# Finding a crystal with a chosen mean nearest-neighbour distance among crystals of space group R3m

Among 9 crystals of space group R3m, a crystal is sought whose mean nearest-neighbour distance is 2.24 Å, within 0.03 Å. Each candidate is calculated in turn with r2SCAN, using VASP 6.6.1. Known values of the mean atomic mass for the candidates are as follows.

```
candidate   mean atomic mass (u)
Ti5Nb2C3N4                 36.94
SnPbTeSe                  133.12
HgSiN2                     64.17
Si7Ge                      33.65
ZrVSiC                     45.57
Ca4SiGe7                   58.07
ScH3C3O6                   13.85
AlIn4As3P2                 77.30
MgCuSe2                    61.45
```

Earlier results for crystals of space group R3m show that those with a higher mean atomic mass mostly have a larger mean nearest-neighbour distance. This guides the choice of candidates. First, SnPbTeSe is calculated, giving 3.09 Å. The value lies above the target. The next candidate has a lower mean atomic mass: AlIn4As3P2, at 77.30 u, which gives 2.54 Å. From a straight line through the last two points, a mean atomic mass of about 46.85 u is expected to meet the target. ZrVSiC comes closest at 45.57 u and gives 2.26 Å. This crystal fulfils the requirement. No further candidates are examined.